## Selecting among crystals that contain nitrogen by band gap

This section looks for one among 16 crystals that contain nitrogen with a band gap of 0.847 eV, within 0.100 eV. Candidates are calculated one at a time with LDA in GPAW. The crystal structures had been relaxed with r2SCAN before these calculations.

The table below lists the mean atomic mass of each candidate. These values are already known.

| candidate | mean atomic mass (u) |
|---|---|
| MgGe2SnN4 (Cm) | 43.04 |
| AlN (rock salt) | 20.49 |
| Al2PN (Pmc2_1) | 24.74 |
| HfN (rock salt) | 96.25 |
| TiN (zinc blende) | 30.94 |
| ZrMoN2 (P-3m1) | 53.80 |
| Ga2PN (C2/m) | 46.11 |
| ScAl2N3 (Immm) | 23.49 |
| Hf2Ti3N5 (C2/m) | 57.06 |
| ZrHfCN (R3m) | 73.93 |
| ScAl2InN4 (P2/m) | 33.72 |
| ScGaIn2N4 (Cm) | 50.04 |
| ZrHfAlN3 (P3m1) | 56.45 |
| AlGa7N8 (P3m1) | 39.19 |
| GaAl3N4 (Cm) | 25.84 |
| MgSiGeSnN4 (Cm) | 37.47 |

For crystals that contain nitrogen, a higher mean atomic mass mostly goes with a smaller band gap. The search uses this as a guide. The search starts with Ga2PN. It gives 0.000 eV. This is too low. So the next candidate should have a lower mean atomic mass. It is ScAl2InN4, with a mean atomic mass of 33.72 u. It gives 1.748 eV. On a straight line through the last two points, the target lies at a mean atomic mass of about 40.11 u. AlGa7N8, with 39.19 u, is nearest among those left. Its result is 2.347 eV. Against the rule of thumb, AlGa7N8 moved the result away from the target. So the mean atomic mass is only a rough guide. The search goes on. Next, MgGe2SnN4, picked for its higher mean atomic mass of 43.04 u because the last value was too high. It returns 0.870 eV. That matches the target. No further crystal needs to be checked.